Search for the strain along [010] under uniaxial stress at which TiGa2O5 (C2/c) reaches a target minimum direct gap

Sought: the strain along [010] under uniaxial stress at which TiGa2O5 (C2/c) has a minimum direct gap of 2.69 eV, within 0.01 eV. Calculated with revTPSS in VASP 6.6.1. Before these calculations, each structure was relaxed with PBE. Calculations can be run at -0.8, 0, +0.8 and +1.6 % only.

A first run at 0 % yields 2.64 eV. Too low, with no direction known from one run. A second run at -0.8 % yields 2.69 eV. Result at -0.8 %: 2.69 eV. This meets the target of 2.69 eV.